## Which of the films that contain oxygen has the wanted ionisation energy?

Which of 12 films that contain oxygen has an ionisation energy of 8.8 eV, within 0.1 eV? The ionisation energy is calculated with PBE0@PBE in GPAW 26.7.0, one candidate at a time. Structures were not relaxed with the method used here but earlier, with PBEsol. For each candidate, the band gap was obtained in earlier calculations. The values are collected here.

| candidate | crystal structure | film | band gap (eV) |
|---|---|---|---|
| ZrGeO4(001) | I4_1/a | 10.5 Å | 6.66 |
| SiGeO4(010) | Cmmm | 12.3 Å | 4.99 |
| Rh2O3(0001) | R-3c | 9.2 Å | 2.39 |
| HfSO(001) | P2_13 | 5.6 Å | 4.46 |
| GaPN2O(010) | Cm | 13.2 Å | 5.17 |
| HfO2(100) | P4_2/nmc | 7.1 Å | 6.26 |
| Mg2ZnO3(001) | I4/mmm | 19.0 Å | 4.78 |
| MgWO4(001) | P2/c | 9.9 Å | 5.74 |
| Zr4HfO10(100) | I4/m | 8.0 Å | 3.13 |
| GeO2(100) | P4_12_12 | 10.0 Å | 5.88 |
| NbNO(001) | P2_1/c | 7.6 Å | 3.65 |
| AlInO3(100) | C2/m | 18.9 Å | 4.86 |

The choice is guided by earlier results for films that contain oxygen, where a higher ionisation energy is mostly found together with a larger band gap.

Starting with GeO2(100), the result is 10.1 eV.

Too high. A smaller band gap is needed, so AlInO3(100) (4.86 eV) is next, giving 8.2 eV.

From a linear estimate based on the last two results, the target lies near a band gap of 5.18 eV. We take GaPN2O(010) (5.17 eV) and get 8.6 eV.

That is too low, so the next candidate should have a larger band gap: MgWO4(001), with 5.74 eV. It gives 8.8 eV.

Here the search ends, since this is the crystal we wanted.